For ZnHgS2 (P3m1), the pressure is sought at which the volume per atom equals 22.17 Å³, within 0.05 Å³. Calculations with PBEsol, carried out in VASP 6.6.1, provide the answer. The available settings are restricted to 0, 1, 2 and 3 GPa, and no intermediate values can be computed.

The first run, at 3 GPa, gives 21.29 Å³.

The value obtained so far is too low. Since pressure lowers the volume per atom, the next run is made at 2 GPa, which gives 21.57 Å³.

Drawing a straight line through the two most recent results, one expects the target at roughly -0.1 GPa. At 0 GPa, the nearest setting to this, the value is 22.20 Å³.

It agrees with the target of 22.17 Å³ within the tolerance, which concludes the search.

The table below records each run in the sequence in which it was performed.

| pressure (GPa) | volume per atom (Å³) |
|---|---|
| 3 | 21.29 |
| 2 | 21.57 |
| 0 | 22.20 |